For ScInAsCl (R3m), the pressure giving a volume per atom of 23.7 Å³ within 0.3 Å³ is located by calculations with rev-vdW-DF2 in CP2K. Calculations are available only at the following settings: 0, 2, 4 and 8 GPa.

Run 1 is made at 0 GPa and gives 29.7 Å³. It is known that pressure lowers the volume per atom. As the value was too high, the search moved to 2 GPa, and the result was 27.7 Å³. Moving further in the same direction, the next run at 4 GPa gives 26.1 Å³, since the last step was not sufficient. The linear estimate from the last two runs is about 7.0 GPa. The run is made at 8 GPa, the nearest available setting, and gives 23.7 Å³. The run at 8 GPa gives 23.7 Å³, which meets the target of 23.7 Å³. The search took four runs.